A series of SevenNet-0 calculations in SevenNet 0.13.0 was undertaken to establish the pressure at which the lattice parameter a of HfCdB2O6 (R-3) lies within 0.002 Å of 4.928 Å. The available settings are limited to 0, 1.5, 3, 4.5 and 6 GPa, and calculations at intermediate values are not possible.

The initial run was made at 4.5 GPa and produced 4.909 Å. It is established that pressure usually shortens the lattice parameters. Given that the value so far is too low, the next setting to examine is 1.5 GPa, and its result is 4.928 Å. With 4.928 Å at 1.5 GPa, the target has been met, after two runs.